Screening of crystals of space group Amm2 by density

From a set of 13 crystals of space group Amm2, a crystal with a density of 7.555 g/cm³, allowing a deviation of 0.400 g/cm³, is to be found. Each candidate is calculated individually in VASP 6.6.1 at the PBEsol level. The following table gives the known mean atomic mass of every candidate.

```
candidate    mean atomic mass (u)
Al2NiCu2Ag3                  70.4
In2W2PC                     106.7
KYCu2O4                      39.9
KB3C5                        14.6
BaTiSe3                      84.4
Li6SbAs                      29.8
ZrTeS5                       54.2
Pt3Ru7                      129.3
TaWMoN3                      83.8
Al3GaSb3P                    68.4
Mn3Ni3Sn2                    72.3
B4SbP3                       32.2
NbAlPb2O6                    63.0
```

Candidates are selected using a trend found in earlier results for crystals of space group Amm2: those with a higher mean atomic mass mostly have a higher density.

The first candidate is Pt3Ru7, for which a density of 15.538 g/cm³ is obtained.

This result is above the target, so a crystal with a lower mean atomic mass is taken next: NbAlPb2O6, whose mean atomic mass is 63.0 u. It gives 8.609 g/cm³.

Drawing a straight line through the last two points, the target should sit near a mean atomic mass of 52.9 u. ZrTeS5 is nearest among those left, with 54.2 u, and comes out at 3.079 g/cm³.

The search was concluded without a match after three runs. Based on the results obtained and the rule used to guide the search, the sought crystal is expected to have a mean atomic mass between 54.2 u and 63.0 u, but none of the untried candidates falls within this range. The closest result was obtained for NbAlPb2O6, with 8.609 g/cm³.